### Volume per atom of ZrTiO4 (Pmma) as a function of share of Ti replaced by Sn

Question: at which share of Ti replaced by Sn does the volume per atom of ZrTiO4 (Pmma) reach 12.07 Å³, within 0.03 Å³? Calculations with rigid-ion Morse in LAMMPS 22 Jul 2025 answer it. Only the following settings are available: 0, 25, 50, 75 and 100 %.

First run: 75 %, giving 12.24 Å³. The result exceeds the target. To find the direction, a second run is made at 50 %. Result: 12.06 Å³. That meets the tolerance, and the search stops after two runs.